**Finding a crystal with a given maximum atomic spin moment among crystals of two elements**

The aim is to find which of 11 crystals of two elements has a maximum atomic spin moment of 3.1 μB, within 0.1 μB. The maximum atomic spin moment is calculated with LDA in FLEUR, one candidate at a time. The calculations start from structures that had previously been relaxed with PBE. For each candidate, the density of states near the Fermi level has been computed before. The following table lists these values.

| candidate | structure | DOS within 0.2 eV of the Fermi level (states/eV per atom) |
|---|---|---|
| Ce2Sb | I4/mmm | 4.10 |
| Ni3Pd | Cmmm | 1.66 |
| Ni3Pt | Cu3Au type | 1.76 |
| MnRu | CsCl type | 0.73 |
| MnFe | CsCl type | 1.26 |
| FePt3 | Cu3Au type | 1.26 |
| Ni2Pd | P-3m1 | 1.83 |
| FeCo | CsCl type | 0.86 |
| CoRh | CsCl type | 1.97 |
| Ni2Pt | C2/m | 1.73 |
| FeRh | CsCl type | 1.15 |

Earlier results for crystals of two elements show that those with a higher density of states near the Fermi level mostly have a smaller maximum atomic spin moment. This trend guides the choice of the next candidate.

Starting with CoRh, we obtain 2.0 μB.

Since the last result is too low, FeRh is chosen next for its lower density of states near the Fermi level of 1.15 states/eV per atom. The calculation gives 3.1 μB.

That value is close enough to the target of 3.1 μB, so this crystal is the one sought.